I wanted to find the biaxial strain in the (0001) plane at which the band gap of GaIn3Te2Se2 (P3m1) reaches 0.161 eV, within 0.010 eV, using PBE+D3(BJ) calculations in GPAW. Calculations can be carried out at -1, -0.5, 0 and +0.5 % and at no other setting.

I started at 0 % and obtained 0.237 eV.
With the value too high and only one run done, I chose +0.5 % as a probe. It gave 0.155 eV.
The result lies within the tolerance of the target, so no further runs are needed.